This section finds the pressure that gives Ba2YCu3O8 (P4/mmm) a lattice parameter c of 11.5270 Å. The tolerance is 0.0200 Å. MACE-MPA-0 calculations in MACE are used. The available settings are 0, 2, 4 and 8 GPa. No other settings can be run.

A first calculation at 8 GPa yields 11.3503 Å. The current result is too low. It is known that pressure usually shortens the lattice parameters. This points to 2 GPa, which gives 11.5764 Å. A straight line through the last two runs reaches the target at about 3.3 GPa. The nearest available setting is 4 GPa. It gives 11.4961 Å. The search ends without a match. The target of 11.5270 Å sits between the results for 2 GPa and 4 GPa. These settings are adjacent, and neither result is close enough. The best is 4 GPa, giving 11.4961 Å. Interpolating linearly gives an estimate of about 3.2 GPa.